Which of 11 mercury-doped crystals has a change in volume per atom of 1.8 %, within 0.2 %? The change in volume per atom is calculated for one candidate at a time, with r2SCAN+rVV10 in the unnamed code. Known distances to the site's neighbours from earlier calculations, listed by candidate:

| candidate | crystal structure | defect | mean distance to neighbours (Å) |
|---|---|---|---|
| ZnAg2SiO4 | Pc | Hg-doped, cell of 32 atoms | 2.2311 |
| In2Si2O7 | C2/m | Hg-doped, cell of 33 atoms | 2.3112 |
| SrAlGaS4 | P4/nbm | Hg-doped, cell of 28 atoms | 2.4997 |
| AlGaIn2O6 | R3 | Hg-doped, cell of 40 atoms | 2.2307 |
| Bi3SbTe5Se | Cm | Hg-doped, cell of 40 atoms | 3.3278 |
| AlGa2In3N6 | Cm | Hg-doped, cell of 36 atoms | 2.2481 |
| ScAl2In3N6 | P31m | Hg-doped, cell of 36 atoms | 2.2415 |
| ZnTe | P6_422 | Hg-doped, cell of 24 atoms | 2.8266 |
| GeBi2Te4 | R-3m | Hg-doped, cell of 28 atoms | 3.3394 |
| ScGaInSb3 | I4mm | Hg-doped, cell of 30 atoms | 2.9941 |
| Cu3AsS4 | Pmn2_1 | Hg-doped, cell of 32 atoms | 2.5486 |

The search relies on earlier results for mercury-doped crystals. In these, the change in volume per atom is mostly smaller where the distance to the site's neighbours is larger. The first candidate is Hg-doped AlGaIn2O6. Its change in volume per atom comes out as 3.4 %. The value is too high, so the search moves to a larger distance to the site's neighbours. Hg-doped ZnTe has 2.8266 Å, and its result is 1.7 %. This is the crystal that was looked for. The search ends here.